At which biaxial strain in the (001) plane does the elastic constant C12 of SnO2 (rutile) reach 148 GPa, within 2 GPa? This is answered here by calculations with PBEsol in Quantum ESPRESSO. For reference, the available settings are 0, +0.75, +1.5 and +2.25 %, and no others.

A first run is made at 0 %. The result is 163 GPa.

A value above the target at the outermost setting leaves settings on one side only. The next, +0.75 %, yields 149 GPa. The result meets the target within the tolerance, which ends the search after two runs.